## Search over biaxial strain in the (111) plane for a target band gap in SrTe (rock salt)

At which biaxial strain in the (111) plane does the band gap of SrTe (rock salt) come to 1.50 eV, within 0.01 eV? We answer this with calculations using PBEsol in the unnamed code. We restrict the calculations to the settings -3.6, -2.4, -1.2 and 0 %, since the setup admits no others.

The first run, at 0 %, gives 1.57 eV.

An extreme setting opens the search, and its result exceeds the target. The remaining candidates therefore all lie on one side. The protocol now runs -2.4 % and records 1.41 eV.

The last two runs define a line that meets the target at roughly -1.0 %. We take the nearest setting, -1.2 %, and get 1.49 eV.

The result meets the target of 1.50 eV within the tolerance, so the search stops here.